Matching a wanted minimum direct gap across crystals of three elements

This workflow searches 14 crystals of three elements for one whose minimum direct gap equals 4.82 eV to within 0.20 eV, calculating candidates one after another with GLLB-SC in GPAW. Structural relaxation was carried out earlier with PBEsol, and the relaxed structures served as input for these calculations. The mean atomic mass of every candidate is already known and is listed in the table below.

<table>
<tr><th>candidate</th><th>mean atomic mass (u)</th></tr>
<tr><td>Ga2AsP (P-4m2)</td><td>61.34</td></tr>
<tr><td>NaYSe2 (R-3m)</td><td>67.46</td></tr>
<tr><td>Zr3HfO8 (I-42m)</td><td>48.35</td></tr>
<tr><td>ScAlN2 (R3m)</td><td>24.99</td></tr>
<tr><td>Si3GeC4 (Amm2)</td><td>25.62</td></tr>
<tr><td>Zn2HgS3 (P3m1)</td><td>71.25</td></tr>
<tr><td>AlGaO3 (R-3)</td><td>28.94</td></tr>
<tr><td>BaCO3 (Pnma)</td><td>39.47</td></tr>
<tr><td>KZnAs (P6_3/mmc)</td><td>59.80</td></tr>
<tr><td>Hf2GeN4 (P2_1/m)</td><td>69.38</td></tr>
<tr><td>Cd2HgF6 (Immm)</td><td>59.93</td></tr>
<tr><td>YAgO2 (P6_3/mmc)</td><td>57.19</td></tr>
<tr><td>TaAsO4 (Cmmm)</td><td>53.31</td></tr>
<tr><td>LiZnSb (half-Heusler)</td><td>64.69</td></tr>
</table>

The choice is guided by earlier results for crystals of three elements, where the minimum direct gap is mostly smaller when the mean atomic mass is higher.

The search starts with ScAlN2, and the calculation gives 5.66 eV.

This is too high, so the next candidate should have a higher mean atomic mass. The choice is AlGaO3, whose mean atomic mass is 28.94 u, and it gives 6.77 eV.

For AlGaO3 the value moved away from the target, which the rule of thumb did not predict. The mean atomic mass therefore does not decide the outcome alone, and the search continues. Since the result lies above the target, a crystal with a higher mean atomic mass is taken next: BaCO3, at 39.47 u, which gives 8.07 eV.

The result for BaCO3 moved away from the target, against the rule of thumb, which shows that mean atomic mass is not all that matters. The search continues. With the last result too high, Cd2HgF6 is chosen next for its higher mean atomic mass of 59.93 u. Its calculation gives 4.65 eV.

The result matches the target of 4.82 eV within the tolerance, so the search stops with this crystal.